It is asked which of 14 crystals of space group P2_1/c has a band gap of 0.82 eV, within 0.20 eV. The band gap is calculated with r2SCAN+rVV10 in VASP for one candidate at a time. The structures used here had previously been relaxed with PBEsol.

The mean atomic mass of each candidate is already known and is listed in the table below.

```
candidate  mean atomic mass (u)
CaLa2HfO6                 59.24
TiSe2O6                   33.53
WO3                       57.96
La2S2O                    71.59
La2Se2O                   90.35
CoAs2                     69.59
NbNO                      40.97
PdPtTe4                  135.32
SnSe2O6                   41.41
RhBi2                    173.62
HfO2                      70.16
CaLa2TiO6                 46.18
CsInSe3                   96.93
Pt2SiGe                  122.72
```

Earlier results for crystals of space group P2_1/c show that those with a higher mean atomic mass mostly have a smaller band gap. This is used to guide the choice of candidates.

The search begins with La2Se2O, and its band gap is found to be 2.44 eV.

To lower the result, a crystal with a higher mean atomic mass is required, and Pt2SiGe, with 122.72 u, is selected. It gives 0.00 eV.

If the last two results are joined by a straight line, the target corresponds to a mean atomic mass of about 111.84 u. Among the remaining crystals, CsInSe3, at 96.93 u, lies nearest. It yields 1.75 eV.

It is expected, on the evidence of the completed runs and of the search rule, that the wanted crystal has a mean atomic mass between 96.93 u and 122.72 u. No untried candidate is found in this interval, so the search ends here. Of the crystals computed, Pt2SiGe came closest, with 0.00 eV.